**Finding a crystal with a given transverse speed of sound among crystals of space group Pm-3m**

Among 9 crystals of space group Pm-3m, I searched for one whose transverse speed of sound is 1.6 km/s to within 0.1 km/s. Each candidate was calculated separately with PBEsol in the unnamed code.

Earlier calculations provide the volume per atom for all candidates. I list them here.

```
candidate,volume per atom (Å³)
Ti3TaC4,10.186
Hf4O,17.627
Y3AlO,20.425
CsRb3H4,27.407
Zr3HfN4,11.694
La3YO,26.431
Mg3GaN,15.467
Ta3VC4,10.509
VO,9.682
```

Earlier results for crystals of space group Pm-3m show that those with a larger volume per atom mostly have a lower transverse speed of sound. I use this to guide the choice.

Starting candidate: Hf4O, result 2.5 km/s.

To bring the value down, I picked Y3AlO, with a larger volume per atom (20.425 Å³), and got 3.3 km/s.

The result for Y3AlO moved away from the target, against the rule of thumb, so volume per atom alone does not settle the matter. I continued the search. To bring the value down, I picked CsRb3H4, with a larger volume per atom (27.407 Å³), and got 1.7 km/s.

This is the crystal the search was meant to find, and no further candidates need checking.